Calculations with PBE+D3(BJ) in VASP are used to determine the strain along [001] under uniaxial stress at which the mean nearest-neighbour distance of CdGeS2 (I4/mcm) equals 2.464 Å, within 0.001 Å. It is assumed that runs are possible at 0, +0.75, +1.5 and +2.25 % and at no other settings.

First, the calculation is carried out at +1.5 %. The result is 2.457 Å.

The next setting is fixed by the observation that stretching a crystal usually moves its atoms apart. As the present value is too low, the run is made at +2.25 %. It gives 2.464 Å. This is within the tolerance, and the search is ended.